The goal is a crystal with a band gap of 3.8 eV, within 0.2 eV. The candidates are 13 crystals that contain oxygen. We compute them one after another with r2SCAN+D3(BJ) in VASP 6.6.1. The crystal structures were relaxed beforehand with r2SCAN. For guidance, the known mean atomic mass of each candidate appears below.

```
candidate,structure,mean atomic mass (u)
MgZn3O4,Cm,36
Zn3CdO4,Pmm2,47
MgZnO2,R3m,30
Si3SnO8,P2/m,28
Ba2SnPbO6,P4/mmm,70
CdPbO3,R-3c,74
Al2SiO5,C2/c,20
SrMgO2,Cmcm,36
Cu3AgO2,Cmce,55
BaO2,I4/mmm,56
SrCu2O3,Cmmm,44
InCdCuO3,P3m1,56
SiGeO4,P-42_1m,27
```

In earlier results for crystals that contain oxygen, a higher mean atomic mass usually accompanies a smaller band gap. Candidates are chosen with this in mind.

1. MgZnO2 is calculated first. The result is 2.0 eV.
2. Since the value is below the target, we try Al2SiO5, with a lower mean atomic mass of 20 u. This gives 6.9 eV.
3. By a linear estimate, the target corresponds to a mean atomic mass of about 26 u. SiGeO4, at 27 u, is the nearest remaining choice. It yields 3.9 eV.

The target, 3.8 eV, is thus met by this crystal. In total the search took three runs.